## Selecting from crystals that contain silver by formation energy

Among 12 crystals that contain silver, a crystal with a formation energy of −0.9401 eV/atom, within 0.0400 eV/atom, was sought. Candidates were calculated one after another with PBEsol in GPAW 26.7.0.

For each candidate, the volume per atom from earlier calculations is collected in the table below.

| candidate | structure | volume per atom (Å³) |
|---|---|---|
| Nb4ZnAl6Ag2Si3 | Pmm2 | 15.50 |
| MnAg3 | Pmm2 | 16.15 |
| AgBiS2 | R3m | 25.97 |
| In2Ag | I4/mcm | 21.59 |
| Zn3Ga2Ag3 | P-6m2 | 15.58 |
| CuAgGeS3 | Cm | 19.80 |
| CaAgAs | P6_3/mmc | 21.74 |
| CsAg2Br2Cl | Ama2 | 31.78 |
| Ag2HgSn | F-43m | 20.22 |
| Al5Ag | P2/m | 16.34 |
| CoAg | R-3m | 13.77 |
| In3AgAs2Te2 | P-4m2 | 30.36 |

Earlier results for crystals that contain silver showed that those with a larger volume per atom mostly had a lower formation energy, and this guided the choice of candidates.

For the first candidate, Al5Ag, the calculation gave a formation energy of −0.0127 eV/atom. This was too high, so a crystal with a larger volume per atom was tried next: In3AgAs2Te2, with a volume per atom of 30.36 Å³. It gave −0.2048 eV/atom. As the result lay above the target, CsAg2Br2Cl was taken next for its larger volume per atom of 31.78 Å³, and it gave −0.9406 eV/atom. The search was complete when CsAg2Br2Cl gave −0.9406 eV/atom, meeting the target of −0.9401 eV/atom after three runs.